**Finding a crystal with a specified minimum direct gap among crystals that contain lithium**

We ask which of 13 crystals that contain lithium has a minimum direct gap of 1.56 eV, within 0.20 eV. We compute the minimum direct gap for one candidate at a time with PBE in ABINIT.

The table gives the formation energy of the candidates, taken from earlier calculations.

| candidate | formation energy (eV/atom) |
|---|---|
| Li6AgBiO6 (R-3m) | -1.439 |
| Li6S2ICl (P4/mmm) | -1.338 |
| Li4H3IO3 (P2_1/m) | -1.543 |
| Li8SiGeO8 (Amm2) | -2.169 |
| NaLiS2 (P6_3/mmc) | -0.891 |
| NaLiSi2 (Imm2) | 0.268 |
| Li2ScSbS4 (C2/m) | -1.221 |
| LiAgF2 (Pmn2_1) | -1.922 |
| Li4ZrS3O (Cmc2_1) | -1.619 |
| LiAlO2 (P4_12_12) | -2.713 |
| Li2MgI4 (P-42m) | -1.265 |
| LiAlF4 (R-3m) | -3.042 |
| Li2BiAsF12 (P-1) | -2.257 |

Previous results on crystals that contain lithium indicate that the minimum direct gap is mostly smaller where the formation energy is higher. The search relies on this trend.

Our first candidate, Li6AgBiO6, yields 0.60 eV. The value lies below the target, so we move to a lower formation energy. LiAgF2 has -1.922 eV/atom and gives 1.66 eV. The search is complete after two runs, as this crystal meets the target within the tolerance.